One candidate at a time, the maximum zone-centre phonon frequency without LO shift of 11 crystals that contain antimony is calculated with SevenNet-l3i5 in SevenNet until one lies within 9.0 cm⁻¹ of 642.6 cm⁻¹. Each candidate's volume per atom, known from earlier calculations, appears in the following table.

| candidate | volume per atom (Å³) |
|---|---|
| Li2NbSbS6 (R-3) | 20.1 |
| GaSbTe3 (Immm) | 30.3 |
| Zr6AlSb (C2/m) | 22.0 |
| Al3Ga3SbAs5 (P3m1) | 24.8 |
| In2SbP (P-4m2) | 31.4 |
| Mn3Ni3SbP2 (P-6) | 12.6 |
| Ga4InSb5 (Imm2) | 30.9 |
| AlGa2Sb2As (P3m1) | 27.8 |
| In4Sb3As (P-4m2) | 34.8 |
| SrPbSb4O12 (P-31m) | 15.2 |
| Al2In3Sb3As2 (Imm2) | 31.2 |

In earlier results for crystals that contain antimony, the maximum zone-centre phonon frequency without LO shift is mostly lower where the volume per atom is larger. This is used to choose the next candidate.

For Ga4InSb5, the first candidate, the maximum zone-centre phonon frequency without LO shift comes out as 184.2 cm⁻¹. This is too low, so a crystal with a smaller volume per atom is next: SrPbSb4O12, with 15.2 Å³. It gives 645.0 cm⁻¹. This crystal is the one the search was looking for, found after two runs.